## Finding the pressure that gives MnCuO2 (P-1) a set mean nearest-neighbour distance

The task: find the pressure that gives MnCuO2 (P-1) a mean nearest-neighbour distance of 1.8450 Å, within 0.0005 Å. We calculate with r2SCAN in VASP 6.6.1. We restrict the search to the settings we can compute, which are 0, 1.5, 3 and 4.5 GPa.

We start at 3 GPa. The result is 1.8480 Å. Here pressure usually brings the atoms closer together. Our result is too high, so 4.5 GPa is the sensible next step. It yields 1.8449 Å. The result is within the tolerance, so no further run is needed.